## Searching crystals with the rock-salt structure for a chosen longitudinal speed of sound

This search goes through 11 crystals with the rock-salt structure, calculating one longitudinal speed of sound at a time with AM05 in SIESTA, until one comes within 0.3 km/s of 8.4 km/s.

The mean nearest-neighbour distance of each candidate is known from earlier calculations and is listed below.

| candidate | mean nearest-neighbour distance (Å) |
|---|---|
| ZrC | 2.334 |
| VC | 2.061 |
| TaC | 2.217 |
| TiN | 2.107 |
| NiH | 1.833 |
| YBi | 3.124 |
| KCl | 3.182 |
| HfN | 2.251 |
| SnSb | 3.059 |
| LaS | 2.918 |
| ZrN | 2.279 |

In earlier results for crystals with the rock-salt structure, the mean nearest-neighbour distance and the longitudinal speed of sound mostly move in opposite directions, so a larger mean nearest-neighbour distance points to a lower longitudinal speed of sound. This guides the choice. The search starts with KCl, which gives 3.9 km/s. Since the result is below the target, we look for a smaller mean nearest-neighbour distance. ZrN, at 2.279 Å, gives 8.1 km/s. The search ends here, as this crystal matches what we were looking for.